**Li2Se (antifluorite): finding the right thickness of a film with (110) faces for a target electron affinity**

Looking for the thickness of a film with (110) faces that puts the electron affinity of Li2Se (antifluorite) at 1.70 eV to within 0.01 eV, using r2SCAN calculations in VASP 6.6.1. The available settings are limited to 4.3, 8.5, 12.8 and 17 Å, and the answer must be sought among these.

The first run, at 12.8 Å, gives 1.79 eV. Too high so far. To see which direction helps, a second run at 17 Å: 1.86 eV. That went the wrong direction. Next is 8.5 Å on the other side, which gives 1.72 eV. Good direction, too small a step. Going further to 4.3 Å gives 1.70 eV. That matches 1.70 eV within the tolerance. Search finished.